For Ni2AgSn (Heusler), we vary the biaxial strain in the (110) plane until the density matches 9.52 g/cm³ to within 0.02 g/cm³, calculated with PET-OMat-S in UPET. No setting other than 0, +1.2, +2.4 and +3.6 % can be sampled.

A first calculation at 0 % returns 9.71 g/cm³. +2.4 % is chosen next because the value is too high and stretching a crystal usually lowers its density. This run gives 9.47 g/cm³.

Between 0 % and +2.4 % the result crosses the target, so the run at +1.2 % follows, giving 9.59 g/cm³. Between the neighbouring settings +1.2 % and +2.4 %, the results enclose the target of 9.52 g/cm³ without either falling inside the tolerance. The best available value is 9.47 g/cm³, obtained with +2.4 %. Interpolating linearly, the target would be reached at about +1.9 %.